Which of 9 crystals of space group Cm has a maximum zone-centre phonon frequency without LO shift of 802.79 cm⁻¹, to within 20.00 cm⁻¹? To answer this, the maximum zone-centre phonon frequency without LO shift is calculated with MACE-MPA-0 in MACE 0.3.16 for one candidate at a time. Earlier calculations provide the bulk modulus for every candidate, as given in the following table.

```
candidate    bulk modulus (GPa)
Ta3V3B8                  338.73
GaInBP3                   76.45
GaIn5Sb3As3               45.07
Si5Ge3C2                  91.28
MgZn5Te6                  44.37
MgZn2Te2Se                42.53
YAlGaN3                  149.13
Hg3SeS2                   44.38
Cd4HgTe3S2                38.26
```

The choice is guided by a trend in earlier results for crystals of space group Cm: those with a higher bulk modulus mostly show a higher maximum zone-centre phonon frequency without LO shift.

For Cd4HgTe3S2, the first candidate, the calculation yields 253.14 cm⁻¹.

This result is too low, so a crystal with a higher bulk modulus is taken next: Ta3V3B8, with a bulk modulus of 338.73 GPa. It gives 798.43 cm⁻¹.

This crystal thus satisfies the criterion, and the search ends here.